The aim was a uniaxial stress of −1.035 GPa for AlAs (zinc blende), with a tolerance of 0.100 GPa, reached by varying the strain along [001] under uniaxial stress. All runs were done in UPET at the PET-OMAD-S level. Runs were available for -1.6, -0.8, +0.8 and +1.6 %, and only for these.

The first run, at +0.8 %, gave 0.546 GPa. The value so far was too high. Because more stretching needs more tensile stress, the next run used −0.8 %, which gave −0.492 GPa.

A straight line through the last two runs reached the target at about −1.64 %. The nearest available setting was −1.6 %, which gave −0.984 GPa. Since this met the target within the tolerance, the search was complete after three runs.